The question is at which shear strain between [100] and [001] the band gap of Ba2CdS3 (Pnma) reaches 2.590 eV, within 0.004 eV. It is answered by r2SCAN calculations in VASP. The runs are restricted to 0, +1.8, +3.6 and +5.4 %.

At 0 %, a value of 2.640 eV is found in the first run.

Too high a value was returned by the first run, made at an extreme setting. This left settings on a single side, of which +1.8 % was taken next. It gave 2.621 eV.

A straight line through the last two runs reaches the target at about +4.7 %. The nearest available setting, +5.4 %, gives 2.551 eV.

The last two runs are joined by a straight line, which meets the target at about +3.4 %. The nearest setting, +3.6 %, gives 2.588 eV.

Since the tolerance is satisfied, the search stops at this point, after four runs.